Which crystal fits? A target band gap among films that contain gallium

The task is to find a crystal among 10 films that contain gallium whose band gap is 2.9 eV. A deviation of 0.1 eV is allowed. We calculate one candidate after another with PBE in Quantum ESPRESSO. The mean nearest-neighbour distance of each candidate was calculated earlier. The next table gives these values.

```
candidate         crystal structure                    film  mean nearest-neighbour distance (Å)
Sc2GaN3(10-10)                P-3m1                   8.2 Å                               2.0326
Ga2O3(0001)                    R-3c                   6.8 Å                               1.8869
GaN(10-10)                 wurtzite                   5.6 Å                               1.8608
MnGaNi2(100)                 I4/mmm                   7.6 Å                               2.4826
Ga3In3Bi4P2(001)                  –  15 Å, P at the surface                               2.8939
Ga4InAs5(11-20)                 R3m                   4.1 Å                               2.4543
GaCu3(0001)                P6_3/mmc                   8.5 Å                               2.6091
GaAlN2(010)                  Pmc2_1                  11.0 Å                               1.8819
GaIn5P6(10-10)                 P31m                   6.2 Å                               2.4963
GaCuS2(11-20)                  P3m1                   5.7 Å                               2.2482
```

For films that contain gallium, earlier results link two properties. A larger mean nearest-neighbour distance mostly comes with a smaller band gap. We pick candidates with this in mind.

We start with Ga4InAs5(11-20). The result is 1.5 eV. This is too low. So we pick a crystal with a smaller mean nearest-neighbour distance: Ga2O3(0001), with 1.8869 Å. It gives 2.9 eV. This is the crystal we were looking for. The search stops here.